Using PET-MAD-S 1.6 in UPET, we calculate the elastic constant C44 of 14 crystals that contain lead one at a time until we find one that reaches 28.43 GPa within 2.00 GPa.

The table below gives the volume per atom of every candidate, taken from earlier calculations.

```
candidate,structure,volume per atom (Å³)
Lu6ZnPbC2,P4/mmm,20.91
Ca2PbF6,P-3m1,14.81
Pb3Se2S,P-3m1,28.61
Ca3PbF8,P4/mmm,14.44
Si2Sn3Pb3,P3m1,33.45
Pb3Te2S,I4/mmm,32.41
SnPbBiAs,R3m,37.15
SnPbSeS,P3m1,28.51
Si7Pb,I-42m,22.24
CdPbAs2,P-4m2,29.91
CdPbAs2,I-42d,29.88
Ge2PbS3,P-3m1,22.22
ZnPbP2,P-4m2,24.03
CsPbF3,cubic perovskite,22.54
```

Our choice is guided by earlier results for crystals that contain lead, in which a larger volume per atom mostly went along with a lower elastic constant C44.

1. Our first choice is Pb3Se2S, for which we obtain 38.34 GPa.
2. As the last result is too high, we pick Pb3Te2S, whose volume per atom of 32.41 Å³ is larger, and find 9.77 GPa.
3. A straight line through the last two results puts the target at a volume per atom of about 29.93 Å³. Of the crystals left, CdPbAs2 (P-4m2) comes nearest, with 29.91 Å³, and it gives 27.08 GPa.

That falls within the tolerance, so the search ends here with this crystal after three runs.